Our task is to find the strain along [001] under uniaxial stress at which NiPdGe2 (Pmn2_1) has a volume per atom of 15.29 Å³, within 0.01 Å³. Calculations with PBE, run in the unnamed code, will answer it. The choice is restricted to -1, -0.5, 0, +0.5 and +1 %, since these are the only settings at which a run can be made.

The first run, at 0 %, gives 15.24 Å³. So far the value is too low. Physics gives a clear hint here: stretching a crystal usually gives it more volume. Following that hint, we move to +0.5 % and obtain 15.26 Å³. Drawing a straight line through the last two results, we expect the target at roughly +1.25 %. We run at +1 %, the closest available setting, and obtain 15.29 Å³. That is close enough to the target of 15.29 Å³, so we stop.